One at a time, 12 crystals that contain hafnium are calculated with HSE06 in the unnamed code until one shows a band gap of 6.180 eV, within 0.200 eV.

The formation energy of each candidate is known from earlier calculations and is listed below.

| candidate | formation energy (eV/atom) |
|---|---|
| HfSe2 (Pca2_1) | -1.33 |
| HfMnIrGe (F-43m) | -0.28 |
| La2MgHfO6 (R-3) | -3.44 |
| Hf3Nb3B4 (Amm2) | -0.61 |
| Mg2HfTiO6 (R3) | -3.17 |
| Ba3Zr2HfO9 (P-3m1) | -3.43 |
| HfZn3Ga3 (R-3m) | -0.21 |
| HfTaVC3 (Imm2) | -0.71 |
| HfSnO4 (I4_1md) | -2.62 |
| Hf2SiSnO8 (Immm) | -2.80 |
| HfTiZn2O6 (R3) | -2.61 |
| CaHf2PbO6 (Imm2) | -2.99 |

Among crystals that contain hafnium, a higher formation energy has mostly gone with a smaller band gap in earlier results, and this guides the search. Calculated first, CaHf2PbO6 gives 4.490 eV. Since the result is too low, the next candidate has a lower formation energy. This is La2MgHfO6, at -3.44 eV/atom, and it gives 6.312 eV. The crystal thus meets the target within the tolerance, and the search ended.